We are looking for a crystal among 13 crystals of three elements whose mean nearest-neighbour distance is 2.85 Å, to within 0.04 Å. Each candidate is calculated with r2SCAN in VASP 6.6.1, one after the other.

For each candidate we already know the mean atomic mass, as shown below.

| candidate | structure | mean atomic mass (u) |
|---|---|---|
| Ag2SiO3 | Cmcm | 49 |
| AlIn4N5 | R3m | 56 |
| RbVBr3 | P6_3/mmc | 75 |
| NaBBr4 | Cmcm | 59 |
| Ta5W2C7 | R-3m | 97 |
| Cd2HgS3 | P3m1 | 87 |
| GaSnH5 | Immm | 28 |
| Co4SiGe3 | Pm | 60 |
| NbAlO4 | I-4m2 | 31 |
| LaAlAu | P6_3/mmc | 121 |
| YInN2 | P2_1/m | 58 |
| Ba2PdO3 | Immm | 72 |
| Mg2AgGe | F-43m | 57 |

Earlier results for crystals of three elements show that those with a higher mean atomic mass mostly have a larger mean nearest-neighbour distance. We use this to guide the choice of candidates.

1. A first run for NaBBr4 yields 2.19 Å.
2. This falls short of the target. A candidate with a higher mean atomic mass is needed, and Ta5W2C7, with a mean atomic mass of 97 u, gives 2.21 Å.
3. The target lies higher, so we went to a crystal with a higher mean atomic mass: LaAlAu, at 121 u, which gives 2.87 Å.

The result lies close enough to 2.85 Å, which makes this crystal the one we wanted. The search ended after three runs.